This search looks for the strain along [100] under uniaxial stress that brings the uniaxial stress of CoNi2Cu3Sn2 (Pm) to 2.414 GPa, within 0.300 GPa, using LDA in SIESTA. Runs are possible only at -3, -1.5, +1.5 and +3 %.

Starting at -3 %: -3.720 GPa. Current result too low, and more stretching needs more tensile stress, so the search moves to -1.5 %. Result: -1.833 GPa.

Drawing a straight line through the last two results puts the target near +1.9 %. Next run at +1.5 %, the nearest available, gives 1.685 GPa. Right direction, but too short a step. Going further, to +3 %, gives 3.209 GPa. No setting meets the target of 2.414 GPa. The results of +1.5 % and +3 %, neighbouring settings, lie on either side of it, but neither is within the tolerance. Closest is +1.5 %, with 1.685 GPa. A straight line between the two results reaches 2.414 GPa at about +2.2 %.

Table of these runs, chronological:

```json
[
  {"strain (%)": -3, "uniaxial stress (GPa)": -3.720},
  {"strain (%)": -1.5, "uniaxial stress (GPa)": -1.833},
  {"strain (%)": 1.5, "uniaxial stress (GPa)": 1.685},
  {"strain (%)": 3, "uniaxial stress (GPa)": 3.209}
]
```